I looked for the biaxial strain in the (0001) plane at which the density of states near the Fermi level of Ti3Co3SiGe2 (P-6) reaches 0.92 states/eV per atom, within 0.01 states/eV per atom, by calculating it with PBE in SIESTA. I took the geometries from a prior relaxation with PBEsol. Only -2, -1, 0, +1 and +2 % can be used as settings.

At 0 %, the first calculation yields 0.77 states/eV per atom. The result falls short of the target, but from one run I cannot tell whether to increase or decrease the setting. A second run at -2 % gives 0.68 states/eV per atom. The change went the wrong way. Turning to the other side, at +1 %, gives 0.84 states/eV per atom. Drawing a straight line through the two most recent results puts the target at roughly +2.5 %. The nearest setting I can use is +2 %. It gives 0.92 states/eV per atom. That is close enough to the target of 0.92 states/eV per atom, and no further runs were needed.